Calculations with PBE in Quantum ESPRESSO are used to identify, among 12 crystals of space group Amm2, a crystal with a formation energy of −2.2680 eV/atom, within 0.1000 eV/atom. Candidates are taken one at a time.

The mean nearest-neighbour distance of each candidate, known from earlier calculations, is listed in the following table.

```
candidate,mean nearest-neighbour distance (Å)
Ta2WMo3,2.732
NiPdGe,2.419
Ta2Co3Mo3,2.580
ZrHfSi4,2.578
KLaRu2O6,2.101
Ti3Nb,2.828
Zr3HfC3N,2.326
Ni3Cu3Sn2,2.584
Ca2TiSnO6,2.005
Ba3ZrTi2O9,2.131
AlIn3SbP3,2.519
Zr2HfAl3Ni3,2.579
```

In selecting candidates, use was made of the observation that crystals of space group Amm2 with a larger mean nearest-neighbour distance mostly have a higher formation energy, according to earlier results.

The first calculation, for Ta2Co3Mo3, yields a formation energy of 0.1700 eV/atom. Since the result is too high, Ca2TiSnO6 is chosen next for its smaller mean nearest-neighbour distance of 2.005 Å. Its calculated value is −2.5957 eV/atom. From the last two results, a linear estimate gives a mean nearest-neighbour distance of roughly 2.073 Å. The nearest remaining candidate, KLaRu2O6, has 2.101 Å and gives −1.6474 eV/atom. Within the set of candidates, the search produced no match. According to the results and the rule governing the search, a mean nearest-neighbour distance between 2.005 Å and 2.101 Å would be required. No untried candidate has a value in this interval. The result closest to it was −2.5957 eV/atom, for Ca2TiSnO6.